Among 13 crystals that contain copper, I looked for a maximum zone-centre phonon frequency without LO shift of 252 cm⁻¹ to within 20 cm⁻¹, calculating one candidate at a time with WC in SIESTA.

The table below lists the mean nearest-neighbour distance for every candidate, taken from earlier calculations.

| candidate | mean nearest-neighbour distance (Å) |
|---|---|
| CuAsS2 (P3m1) | 2.32 |
| TiCu3 (Fm-3m) | 2.52 |
| Ti3Cu (Pm-3n) | 2.54 |
| Al2CoCu (P4/mmm) | 2.49 |
| Cu2Ru (antifluorite) | 2.45 |
| LaInCu2 (Heusler) | 2.93 |
| TlCuTe2 (P-4m2) | 2.67 |
| AlInCu2O4 (P-3m1) | 1.90 |
| CuBiNF (P3m1) | 2.04 |
| Cu2ZnSnSe4 (I-42m) | 2.44 |
| NiCuSn2 (Pnnm) | 2.56 |
| Cu2HgSiSe4 (I-42m) | 2.39 |
| GaCuS2 (P3m1) | 2.29 |

Earlier results for crystals that contain copper show that those with a larger mean nearest-neighbour distance mostly have a lower maximum zone-centre phonon frequency without LO shift, and I used this to guide my choice. The first candidate is TiCu3, and its maximum zone-centre phonon frequency without LO shift comes out as 280 cm⁻¹. That is too high, so next comes a crystal with a larger mean nearest-neighbour distance: NiCuSn2, with 2.56 Å. It gives 262 cm⁻¹. This is the crystal I was looking for, and the search ends after two runs.